## Searching among crystals of space group I4/mmm that contain oxygen for a target volume per atom

The aim here is to identify, among 14 crystals of space group I4/mmm that contain oxygen, a crystal whose volume per atom equals 14.85 Å³ within 0.20 Å³. Candidates are calculated one after another with PBE+U in VASP.

The mean atomic mass of each candidate, already known, is listed in the following table.

```
candidate     mean atomic mass (u)
Na2Gd2Ti3O10                    39
Ba2Tl2FeO6                      76
Sr3Mn2O7                        40
Sr5Fe2BiO10                     51
Sr5V2InO10                      45
Na2CaV2O7                       25
Ba2FeReO6                       61
Ba5Mn3O10                       56
Ba2SrCr2O7                      48
Lu4Mn3O12                       56
Eu3Ti2O7                        55
Ca2V3Ag2O10                     36
Ca4Mn3O10                       29
BaNd2Mn2O7                      54
```

Among crystals of space group I4/mmm that contain oxygen, a higher mean atomic mass has in earlier results mostly gone together with a larger volume per atom. The search draws on this tendency.

The search begins with Ca4Mn3O10, whose volume per atom is calculated to be 11.31 Å³. The result lies below the target. A candidate with a higher mean atomic mass is therefore selected, namely Ba5Mn3O10, at 56 u, and its calculation yields 16.09 Å³. A straight line through the preceding two results meets the target at a mean atomic mass of approximately 49 u. The candidate closest to this is Ba2SrCr2O7, with 48 u, and it yields 13.76 Å³. A straight line through the last two results places the target at a mean atomic mass of about 52 u. Of the remaining candidates, Sr5Fe2BiO10 comes closest, with 51 u, and gives 14.74 Å³. Sr5Fe2BiO10, at 14.74 Å³, satisfies the target of 14.85 Å³, so no further candidates need be calculated.